NbBr2Cl2 (Cm): choice of pressure for a target band gap

For NbBr2Cl2 (Cm), the pressure is varied until the band gap comes within 0.01 eV of 0.76 eV. All runs use PBE in CP2K 2026.2. Before these calculations, each structure had been relaxed with PBE+D3(BJ). No setting other than 0, 1.5, 3 and 6 GPa is open for a run.

First run: 0.88 eV at 0 GPa. The first run sat at the edge of the available settings. It came out too high. Settings on only one side are left to try. The run with 3 GPa gives 0.76 eV. The result meets the target within the tolerance. No further runs are needed.